The aim is to find the strain along [111] under uniaxial stress at which CdTe (zinc blende) has a uniaxial stress of -0.53 GPa, to within 0.05 GPa. Runs are made with PET-OMAD-S+D3(BJ) in UPET. Only the following settings can be run: -1, -0.5, +0.5 and +1 %.

A first calculation at +0.5 % gives 0.23 GPa.

So far the result is too high. From physics we know that more stretching needs more tensile stress. Following that, the next run is at -1 %, which gives -0.50 GPa. That is close enough to the target -0.53 GPa, and the search ends after two runs.